## Finding the share of S replaced by Te at which CuInS2 (I-42d) reaches a target formation energy

Target: a formation energy of −0.447 eV/atom for CuInS2 (I-42d), within 0.020 eV/atom. Setting to vary: share of S replaced by Te. Each value is calculated with PBEsol in SIESTA. Runs are possible only at 0, 25, 50, 75 and 100 %.

First run: 75 %. Result: −0.225 eV/atom. This is too high. One run does not show which way to go. So a second run is made at 100 %. It gives −0.132 eV/atom. The last two runs define a straight line. It meets the target at roughly 15 %. At 25 %, the nearest setting, we get −0.434 eV/atom. This is within the tolerance. The search ends after three runs.